The task is to find, among 11 crystals that contain aluminium, a crystal whose band gap is 1.2 eV within 0.1 eV. Each candidate is calculated in turn with r2SCAN+D4, using the unnamed code.

From earlier calculations, the formation energy of each candidate is already known, as listed below.

| candidate | formation energy (eV/atom) |
|---|---|
| AlGaTeS2 (Cc) | -0.9035 |
| Al2AsP (R3m) | -0.6673 |
| GaAlP2 (Pmn2_1) | -0.6269 |
| Al2GaTl3TeSe5 (Cm) | -0.5273 |
| Sr3Al2O6 (I4/mmm) | -3.2140 |
| AlGaO3 (R32) | -2.7357 |
| Al2InBi2As (Cm) | -0.1418 |
| AlGaS3 (R3c) | -1.0129 |
| AlGaTeSe (P3m1) | -0.5695 |
| Al2TeS2 (I4_1md) | -1.0715 |
| Al5Ga3As4N4 (Cm) | -0.3140 |

We are guided by earlier results for crystals that contain aluminium: within this group, a higher formation energy mostly goes with a smaller band gap.

For the first candidate, AlGaS3, we obtain a band gap of 2.1 eV. The result is above the target. The next candidate should have a higher formation energy, and Al5Ga3As4N4, at -0.3140 eV/atom, gives 0.0 eV. From a linear estimate, a formation energy of about -0.7134 eV/atom should hit the target. Of the remaining crystals, Al2AsP is closest at -0.6673 eV/atom, and its result is 1.7 eV. The straight line through the last pair of results reaches the target at a formation energy of about -0.5634 eV/atom. We therefore take AlGaTeSe, whose formation energy is -0.5695 eV/atom, and find 1.2 eV. This is the crystal that meets the target of 1.2 eV, and we stop after four runs.